This example searches among 10 crystals of space group P4mm. The goal is a minimum optical phonon frequency of 61.14 cm⁻¹, within 4.00 cm⁻¹. Each run calculates one candidate with PBEsol in VASP 6.6.1. Earlier calculations give the bulk modulus of each candidate. They are listed below.

| candidate | bulk modulus (GPa) |
|---|---|
| TiTaCuRu | 210 |
| NaSr2SiI | 14 |
| TiCr2WC2 | 291 |
| GaInSbAs | 46 |
| YPd3Ge | 128 |
| BaPd2SbP | 62 |
| TaAlCoIr | 243 |
| NiCu2Ag | 161 |
| Mo2Si3Ge | 208 |
| ScAl2GaN4 | 230 |

For crystals of space group P4mm, earlier results link the two properties: a higher bulk modulus mostly comes with a higher minimum optical phonon frequency. This tells us which candidate to try.

1. Start with Mo2Si3Ge. Its minimum optical phonon frequency is 164.21 cm⁻¹.
2. The value exceeds the target. Next is NaSr2SiI, with a lower bulk modulus, namely 14 GPa. The calculation gives 42.21 cm⁻¹.
3. By a linear estimate, the target needs a bulk modulus of about 44 GPa. The nearest crystal left is GaInSbAs, with 46 GPa. Its value is 21.52 cm⁻¹.
4. For GaInSbAs the value moved the wrong way. The rule of thumb fails here. The bulk modulus alone does not decide the result. We continue. We are too low. A crystal with a higher bulk modulus should help. YPd3Ge has 128 GPa and gives 61.98 cm⁻¹.

This is the crystal sought. We found it after four runs.